Screening crystals of three elements for a prescribed minimum direct gap

Among 12 crystals of three elements, one is to be found whose minimum direct gap equals 3.564 eV within a tolerance of 0.100 eV. The candidates are calculated one after another, with PBEsol in SIESTA 5.4.2.

The formation energy of each candidate is known from earlier calculations and is listed in the table below.

```
candidate	formation energy (eV/atom)
ScAlO3 (cubic perovskite)	-3.1442
SiSnC2 (R3m)	0.4410
Li9BiSb2 (Immm)	-0.6323
LiLuO2 (R-3m)	-3.0379
Na2ClF (P4/mmm)	-2.2471
YAlO3 (P6_3/mmc)	-3.3923
Zr2N2O (I4/mmm)	-2.3818
W3MoS12 (P4)	-0.4895
LiTaSe3 (R3c)	-0.7818
HfTiO4 (I4_1/amd)	-3.3957
Ge3Sn3N8 (Pm)	0.0568
TaAgO3 (cubic perovskite)	-2.1747
```

Among crystals of three elements, a higher formation energy has mostly been found to go with a smaller minimum direct gap. The choice of candidates is guided accordingly. A first calculation is made for TaAgO3, giving 2.082 eV. As the result is too low, HfTiO4 is taken next, its formation energy of -3.3957 eV/atom being lower. The calculation gives 3.528 eV. Since the target of 3.564 eV is met within the tolerance, this crystal is taken as the answer.